Search among crystals of space group R3 for a given formation energy

Among 15 crystals of space group R3, the search looks for a formation energy of -2.564 eV/atom, within 0.100 eV/atom. Each candidate is calculated in turn with PBE in VASP 6.6.1.

The table gives the known mean atomic mass for every candidate.

```
candidate   mean atomic mass (u)
Al3FeO6                     23.3
AlGa3O6                     33.2
Si7Ge                       33.7
LaAlBi2O6                   68.0
TiAg2WS6                    64.0
V3GaO6                      31.9
CaSc2ZrO6                   31.7
Co3Ni3RuGe                  65.8
In4Ni3Pt                   103.8
CaSc2TiO6                   27.4
Mg2ZrGeO6                   30.8
CaSc2HfO6                   40.4
Zn2GeSnS6                   51.4
AlGa2N3                     34.7
Y3TiO6                      41.1
```

The choice is guided by earlier results for crystals of space group R3: where the mean atomic mass is higher, the formation energy is mostly higher as well. The first candidate is In4Ni3Pt. Its formation energy comes out at -0.154 eV/atom. Too high, so next is Co3Ni3RuGe, with its lower mean atomic mass (65.8 u). It comes out at 0.124 eV/atom. This runs against the rule of thumb: Co3Ni3RuGe lands further from the target. Mean atomic mass is not the only factor. With the result too high, a lower mean atomic mass was called for, and Al3FeO6 (23.3 u) came next, giving -2.528 eV/atom. With this result the search is complete: this crystal meets -2.564 eV/atom.